Matching a required change in volume per atom within a set of point defects in crystals that contain oxygen

Among 15 point defects in crystals that contain oxygen, I look for a change in volume per atom of 2.03 % within 0.30 %. Each candidate is calculated in turn with PBE in Quantum ESPRESSO. Earlier calculations give the distance to the site's neighbours for each candidate, as summarised below.

| candidate | crystal structure | defect | mean distance to neighbours (Å) |
|---|---|---|---|
| Ba2SrZr3O9 | P-3m1 | Cs-doped, cell of 30 atoms | 3.046 |
| Mg2Zr3O8 | P6_3mc | Bi-doped, cell of 26 atoms | 2.249 |
| KLiNb2O6 | R3 | Ta-doped, cell of 30 atoms | 1.905 |
| Na2CaOF2 | P4/mmm | Cd-doped, cell of 24 atoms | 2.377 |
| CdSiO3 | R32 | Zn-doped, cell of 40 atoms | 1.914 |
| ScInO3 | R32 | Hg-doped, cell of 40 atoms | 2.354 |
| Li2TaNbO6 | R3 | Cd-doped, cell of 40 atoms | 2.361 |
| MgZn3O4 | Pm | 6.25% N | 1.997 |
| AlGaIn2O6 | R3 | Cd-doped, cell of 40 atoms | 2.262 |
| Si2GeO6 | C2 | Bi-doped, cell of 36 atoms | 2.109 |
| TiSnPb2O6 | I4mm | 16.7% F | 2.262 |
| MnPbO4 | Cmmm | Cr-doped, −1.2% biaxial strain in the (001) plane, cell of 24 atoms | 1.936 |
| Mg2CdO3 | Immm | 16.7% F | 2.392 |
| TiO | P-62m | Zr-doped, cell of 36 atoms | 2.178 |
| HfTi3O8 | P2/m | 6.25% F | 2.158 |

Since earlier results for point defects in crystals that contain oxygen mostly pair a larger distance to the site's neighbours with a larger change in volume per atom, I use the distance to the site's neighbours to pick which candidate to try.

1. I begin with Zr-doped TiO and find a change in volume per atom of 1.67 %.
2. Too low. A crystal with a larger distance to the site's neighbours comes next, namely Cd-doped AlGaIn2O6 at 2.262 Å, which gives 4.65 %.
3. The result exceeds the target. I therefore choose Bi-doped Mg2Zr3O8, whose distance to the site's neighbours is smaller at 2.249 Å, and obtain 1.96 %.

I therefore take this crystal as the one I was looking for, since its result meets the target within the tolerance. In total I made three runs.